We look for the pressure that brings the mean nearest-neighbour distance of Na4Br3Cl (Pm-3m) to 2.8592 Å, allowing a tolerance of 0.0040 Å. The calculations use rev-vdW-DF2 in VASP 6.6.1. Calculations are available only at 0, 0.5, 1, 1.5 and 2 GPa, so the answer has to be one of these settings.

The search opens with a run at 0 GPa, which gives 2.9303 Å. The value so far is too high. Since pressure usually brings the atoms closer together, the next setting to try is 1 GPa, which gives 2.8918 Å.

Drawing a straight line through the last two results, we expect the target near 1.85 GPa. We therefore run at 2 GPa, the closest available setting, and obtain 2.8598 Å. Since this is within the tolerance of the target value, the search is complete after three runs.